The question is at which thickness of a film with (11-20) faces the surface energy of InBPN (P3m1) reaches 0.589 J/m², within 0.004 J/m². Calculations with PBE in the unnamed plane-wave code provide the answer. Only the settings 5.1, 6.8, 8.4 and 10.1 Å can be examined, as the runs are restricted to these values.

The value obtained at 5.1 Å, the starting point, is 0.673 J/m². With the first run placed at one end of the range of settings and its result too high, the remaining candidates all lay on one side, and the following run, at 6.8 Å, gave 0.589 J/m². That result falls within the tolerance, which brought the search to an end.